The aim is to locate the strain along [100] under uniaxial stress for which HfTaNb2N4 (C2/m) has a mean nearest-neighbour distance of 2.1903 Å, accurate to 0.0004 Å, and VASP calculations at the PBE level serve this purpose. In practice this question can only be addressed at -2, -1, 0, +1 and +2 %, since these are the only settings at which runs are possible.

Starting at 0 %, one obtains 2.1879 Å. The result so far was too low, and since stretching a crystal usually moves its atoms apart, the next run used +1 %, which gave 2.1903 Å. As this result falls within the tolerance around the target of 2.1903 Å, the search stopped at this point.